Calculations with PBEsol, performed in VASP 6.6.1, are used to find the biaxial strain in the (001) plane at which TiH (P4_2/mmc) has a strain normal to the plane of 2.106 %, allowing a deviation of 0.200 %. Calculations are available only at the settings -2.4, -1.2, +1.2 and +2.4 %.

The search begins at +1.2 %, where the result is -1.090 %.
At this stage the value was too low. It is known that a crystal that is stretched in a plane usually gets thinner across it. The search therefore turned to -1.2 %, and the result was 1.064 %.
A straight line fitted to the previous two runs crosses the target at about -2.4 %. The next calculation uses the closest available setting, -2.4 %, and yields 2.106 %.
Since this value is within the tolerance of the target value, no further runs are needed.